The task is to find the strain along [010] under uniaxial stress that brings the mean nearest-neighbour distance of ZnAl6SnN8 (Pm) to 1.9022 Å within 0.0008 Å. I use SevenNet-l3i5 in SevenNet for each run. I can only carry out calculations at -4.5, -3, -1.5 and 0 % and at no other setting.

I start at -1.5 %, which gives 1.9080 Å. With the value too high, I use the fact that stretching a crystal usually moves its atoms apart and pick -3 % next. This gives 1.9026 Å. The result lies within the tolerance, and I end the search.